# Locating the strain along [010] under uniaxial stress that yields a desired volume per atom for LuZr (Cm)

The aim is a volume per atom of 24.43 Å³ (tolerance 0.01 Å³) for LuZr (Cm), to be reached by varying the strain along [010] under uniaxial stress. Calculations use PET-OMAD-S in UPET. The accessible settings are restricted to -2.4, -1.6, -0.8 and 0 %.

We start at −1.6 % and obtain 24.26 Å³. −0.8 % is chosen next because the value is too low and stretching a crystal usually gives it more volume. This run gives 24.35 Å³. The last two results, joined by a straight line, meet the target at roughly −0.09 %. At 0 %, the nearest setting, the calculation yields 24.43 Å³. The search is complete after three runs, since this value matches the target within the tolerance.

The complete sequence of runs is given in the table below.

| strain (%) | volume per atom (Å³) |
|---|---|
| −1.6 | 24.26 |
| −0.8 | 24.35 |
| 0 | 24.43 |